This entry documents a search among 14 crystals that contain potassium for a density of 2.706 g/cm³ (tolerance 0.200 g/cm³), evaluating candidates individually with PET-OMAD-S in UPET 0.3.1.

The mean atomic mass, known for all candidates, is given in the table below.

```
candidate,structure,mean atomic mass (u)
CsKF2,P4/mmm,52.50
K2Ba3Ca3,R3m,76.30
K3Sb,P6_3/mmc,59.76
K4NaCl5,Immm,35.66
KC,I4_1/acd,25.55
KLiAg6Se4,Cm,84.10
KZnSb,P4/nmm,75.41
K3Br2Cl,P-6m2,52.09
KHgAs,P6_3/mmc,104.87
KZnSb,P6_3/mmc,75.41
RbKBrF,Pmmm,55.87
K2SnCl6,Fm-3m,45.51
KTaO3,Cmmm,53.61
CsKAgBiBr6,F-43m,96.83
```

In earlier results for crystals that contain potassium, the density was mostly higher when the mean atomic mass was higher. This tendency is used to select among the candidates.

The first candidate is KC, with a density of 1.663 g/cm³.

Too low, so the search moves to a higher mean atomic mass. K4NaCl5, with 35.66 u, gives 2.059 g/cm³.

The straight line through the two most recent results reaches the target at a mean atomic mass of about 52.18 u. K3Br2Cl, whose mean atomic mass of 52.09 u is nearest, yields 2.577 g/cm³.

As the result falls within the tolerance, this crystal is the one the search was for.